The task is to find the strain along [001] under uniaxial stress that brings the density of NbWAs2P2 (Cm) to 8.07 g/cm³, within 0.01 g/cm³. Each run is a PET-OMat-S calculation in UPET. Runs are available only at -3, -1.5, 0, +1.5 and +3 %.

At 0 %, the first run yields 8.01 g/cm³. So far the value is too low. We know that stretching a crystal usually lowers its density. The search therefore moves to -1.5 %. The result is 8.07 g/cm³. This meets the target within the tolerance. The search took two runs.